Task: determine the pressure for which the lattice parameter a of HfTiPb2O6 (P4/mmm) equals 4.0192 Å to within 0.0030 Å, using PBEsol calculations in GPAW 26.7.0. Calculations can only be run at the following settings: 0, 2, 4 and 8 GPa.

At 0 GPa the result is 4.0476 Å. The current result is too high. Given that pressure usually shortens the lattice parameters, 4 GPa is the sensible next choice, and it yields 4.0191 Å. This falls within the tolerance, which ends the search. Exactly 4.0192 Å corresponds, by interpolation, to about 3.99 GPa.